Calculations with PBEsol in Elk 10.4.9 determine the band gap of 12 crystals of four elements, one at a time, until one comes to 2.4 eV, within 0.1 eV. All calculations use crystal structures relaxed previously with PBE. Known values of the mean atomic mass for all candidates are given below.

| candidate | structure | mean atomic mass (u) |
|---|---|---|
| In2BSb2As | P3m1 | 93.15 |
| Ba2TiSnO6 | Amm2 | 53.72 |
| Sr2HfTiO6 | P4/mmm | 49.76 |
| LaPdRuSn2 | I-4m2 | 116.76 |
| Ta2NbCN2 | Amm2 | 82.47 |
| GaInAsP | Pm | 72.61 |
| MgGeSeS | R3m | 51.99 |
| K4Ag2AsP | Amm2 | 59.75 |
| InNiCuSb | Pm | 89.70 |
| ZrHfSnO6 | P3m1 | 53.82 |
| AlGaSbP | Pmm2 | 62.36 |
| BaZr2PbO6 | P4/mmm | 62.30 |

For crystals of four elements, earlier results link the mean atomic mass to the band gap: where the mean atomic mass is higher, the band gap is mostly smaller. The choice of candidates follows this.

A first calculation for Ta2NbCN2 yields 0.0 eV. With the value too low, the next candidate is Sr2HfTiO6, with a lower mean atomic mass (49.76 u). It yields 2.4 eV. The crystal matches the target of 2.4 eV. The search ends after two runs.